### Tuning the minimum direct gap of NaLiTa2Ge2O10 (C2) through the pressure

At which pressure does the minimum direct gap of NaLiTa2Ge2O10 (C2) come to 3.40 eV, within 0.01 eV? This is determined here by calculations with LDA, carried out in SIESTA 5.4.2. Runs can be performed at 0, 2, 4 and 8 GPa, and at no settings in between.

A first calculation at 0 GPa returns 3.29 eV. The opening run sat at one end of the available settings, and the value it produced was too low. The remaining candidates all lie on one side, so 2 GPa comes next. Its result is 3.34 eV. From the last two runs, a linear estimate puts the target at about 4.4 GPa. The closest setting available is 4 GPa, and there the result is 3.38 eV. The last step went in the right direction but not far enough, so the next run is at 8 GPa, further on. It gives 3.43 eV. Both neighbouring settings, 4 GPa and 8 GPa, miss the tolerance, although the target of 3.40 eV lies between their results. The search therefore reports 4 GPa as the closest, with 3.38 eV. Interpolating linearly between the two results gives an estimate of about 5.6 GPa.